At which biaxial strain in the (0001) plane does the density of Ta4Nb3C7 (R-3m) come to 11.44 g/cm³, within 0.03 g/cm³? We settle this by calculations with PET-OMat-S in UPET 0.3.1. Calculations are available only at the following settings: -2, -1, 0, +1 and +2 %.

At 0 %, the first run gives 11.39 g/cm³. The value so far is too low. Since stretching a crystal usually lowers its density, the next setting to try is -2 %, which gives 11.65 g/cm³. The target lies between the results at -2 % and 0 %, so we try -1 %, which lies between them. It gives 11.52 g/cm³. Between -1 % and 0 % the result passes through 11.44 g/cm³, but no available setting lies close enough to it. The best we can offer is 0 %, which gives 11.39 g/cm³. If the results change linearly between the two settings, the target would be met at about -0.4 %.